For AlGa7Sb8 (Pmm2), we vary the biaxial strain in the (001) plane until the band gap matches 0.877 eV to within 0.007 eV, calculated with HSE06@PBE in GPAW. Prior relaxation of the structures used PBEsol. No setting other than -2.4, -1.6, -0.8 and 0 % can be sampled.

The first run, at 0 %, gives 0.790 eV.

The first run used a setting at one end of the available range and gave a value below the target, so only settings on one side remain. The next run, at -0.8 %, gives 0.877 eV. No further adjustment is required, as this result meets the tolerance.